We look for a crystal with a Young's modulus of 65.66 GPa, within 1.00 GPa, among 9 crystals of space group Cm that contain phosphorus. Candidates are calculated one at a time with PET-OMAD-S, using UPET.

Previous calculations provide the formation energy for all candidates, summarised here.

```
candidate     formation energy (eV/atom)
Al2InBiP2                        -0.2102
GaIn4Sb2P3                       -0.1330
In8AsP7                          -0.1046
Al2InAsP2                        -0.4088
Al2Ga2SbAsP2                     -0.3282
Cd4Ge4As3P5                       0.0355
Al2GaPN2                         -0.7804
Al5InP6                          -0.4967
Al2InSbP2                        -0.2983
```

In earlier results for crystals of space group Cm that contain phosphorus, the formation energy and the Young's modulus mostly move in opposite directions, so that a higher formation energy tends to mean a lower Young's modulus. The candidates are picked with this in mind.

Starting with Al2InBiP2, the calculated Young's modulus is 74.51 GPa.

This is too high, so the next candidate has a higher formation energy: GaIn4Sb2P3, whose formation energy is -0.1330 eV/atom. It gives 65.65 GPa.

The result lies within the tolerance, which makes this the crystal the search set out to find.